Tuning the lattice parameter c of Hg3Te2Se (I-4m2) by pressure

Goal: a lattice parameter c of 18.7260 Å for Hg3Te2Se (I-4m2), within 0.0500 Å, set by pressure. All runs are PBEsol calculations in CP2K 2026.2. The answer must come from runs at 0, 2, 4 and 6 GPa, since these are the only settings that can be computed.

At 0 GPa, the result is 19.1890 Å. Pressure usually shortens the lattice parameters. As the value is too high, 4 GPa is the next setting to try. It gives 18.6303 Å. The runs at 0 GPa and 4 GPa bracket the target. At 2 GPa, between them, the result is 18.8944 Å. Look at 2 GPa and 4 GPa. No other setting lies between them. The target of 18.7260 Å falls between their results. But both results miss the tolerance. So the search ends with 4 GPa as the closest, at 18.6303 Å. Drawing a straight line between the two results gives about 3.3 GPa.